Searching over the pressure for a chosen transverse speed of sound of CaSe (rock salt)

Using PET-OMAD-S in UPET, I searched for the pressure at which CaSe (rock salt) has a transverse speed of sound of 2.887 km/s, within 0.006 km/s. Settings other than 0, 1, 2 and 4 GPa could not be run, so only those values are covered.

First try: 0 GPa, which gives 2.874 km/s.

With the first run at the end of the range already too low, the search could only move one way. Running 1 GPa gave 2.903 km/s. In the end no available setting works. The target, 2.887 km/s, lies between the results of the neighbouring settings 0 GPa and 1 GPa, and both fall outside the tolerance. 0 GPa is closest, at 2.874 km/s, and a straight-line estimate between the two puts the target near 0.4 GPa.